## Target band gap for Sr2AlSbO6 (Fm-3m): search over strain along [110] under uniaxial stress

This search targets a band gap of 3.522 eV, within 0.009 eV, for Sr2AlSbO6 (Fm-3m), varying the strain along [110] under uniaxial stress. All runs use HSE06@PBE in GPAW 26.7.0. The crystal structures had been relaxed beforehand with PBE. Runs can be performed at 0, +0.75, +1.5 and +2.25 %, and at no other setting.

At 0 %, the first run yields 3.644 eV. The first run used the extreme setting at one end of the available range, and its value was already too high. Only settings on one side of it could therefore bring the value down, and the next run used +1.5 %, which gave 3.518 eV. The result agrees with the target of 3.522 eV within the tolerance, so no further runs were made.